Which of 15 crystals that contain phosphorus has a bulk modulus of 60.0 GPa, within 7.0 GPa? To find out, I calculated the bulk modulus of the candidates one at a time with PBEsol in Quantum ESPRESSO 7.5. As a starting point, here are the volumes per atom of the candidates from earlier calculations.

```
candidate             volume per atom (Å³)
Y2SbP (P4/mmm)                       25.40
In3SbAsP (Cm)                        29.12
Mg3P2 (P-3m1)                        19.21
ZnAlPS (R3m)                         19.78
YP (rock salt)                       21.96
Al2GaSbP2 (I-4m2)                    22.92
B2PN (Pmc2_1)                         8.58
Ru2P (antifluorite)                  13.77
CuPN2 (I-42d)                         9.46
Al4As3P (P-4m2)                      22.21
OsP2 (Pnnm)                          14.54
ScPdP (half-Heusler)                 17.32
AlP (zinc blende)                    20.43
BPSe4 (I-4)                          22.25
Al3PN2 (I-4m2)                       13.18
```

To choose the next candidate, I relied on earlier results for crystals that contain phosphorus: those with a larger volume per atom mostly show a lower bulk modulus.

For CuPN2, the first candidate, the result was 228.9 GPa.

To bring the value down, the next crystal needed a larger volume per atom. I took YP, with 21.96 Å³, and the result was 91.7 GPa.

The last two results, taken on a straight line, point to a volume per atom of about 24.85 Å³. With 25.40 Å³, Y2SbP comes nearest of the remaining candidates, and its result was 76.0 GPa.

From a linear estimate through the last two results, a volume per atom of about 28.91 Å³ would be needed. The nearest candidate left was In3SbAsP, at 29.12 Å³, giving 54.1 GPa.

This is the crystal I was looking for, so the search ends here.